This search asks which of 11 crystals that contain gold reaches a transverse speed of sound of 1.879 km/s, within 0.050 km/s. The transverse speed of sound is computed for a single candidate at each step, with PET-OMat-S in UPET 0.3.1. From earlier calculations we already know the volume per atom of each candidate:

```
candidate           volume per atom (Å³)
In4AuSb5 (Cm)                       35.1
AuPO2 (R-3m)                        13.4
ZrHfAl2Au2 (P-62m)                  18.6
GaAuTe2 (R-3m)                      25.1
CaAuSb (P6_3mc)                     25.5
AuSnBi (P3m1)                       27.5
NiAuSnBi (P3m1)                     21.6
LaAlAu3Si (P2/m)                    19.9
InAgAu2Sn4 (P2/m)                   25.8
In7Au4Bi (Amm2)                     25.7
Ni3Au (Pmmm)                        12.6
```

Earlier results give us a hint for crystals that contain gold. Those whose volume per atom is larger mostly have a transverse speed of sound that is lower, so we pick candidates with that in mind.

For GaAuTe2, the first candidate, we obtain 1.696 km/s. With the result below the target, the next choice is NiAuSnBi, which has a smaller volume per atom of 21.6 Å³. Its result is 1.564 km/s. The result for NiAuSnBi moved away from the target, against the rule of thumb, so the volume per atom is not all that counts. The search goes on. With the result below the target, the next choice is ZrHfAl2Au2, which has a smaller volume per atom of 18.6 Å³. Its result is 2.325 km/s. Drawing a straight line through the two latest results suggests a volume per atom of about 20.4 Å³. The closest remaining candidate is LaAlAu3Si (19.9 Å³), which gives 1.870 km/s. This crystal is the one we were looking for, and the search stops here.